## Target mean nearest-neighbour distance of TaNbIn2Se4 (P-6m2) and the corresponding pressure

At what pressure does TaNbIn2Se4 (P-6m2) have a mean nearest-neighbour distance of 2.61 Å, within 0.01 Å? This is determined by calculation, using PBEsol in VASP. Only the settings 0, 1.5, 3 and 4.5 GPa are available for calculation.

At 0 GPa the result is 2.66 Å. Because pressure usually brings the atoms closer together, a value that is too high points towards 1.5 GPa. That setting is run next and yields 2.64 Å. That was in the right direction but short of the target. Going further, to 3 GPa, gives 2.63 Å. Still short of the target, though moving towards it. At 4.5 GPa, further on, the result is 2.61 Å. This is within tolerance of the target, so the search ends after four runs.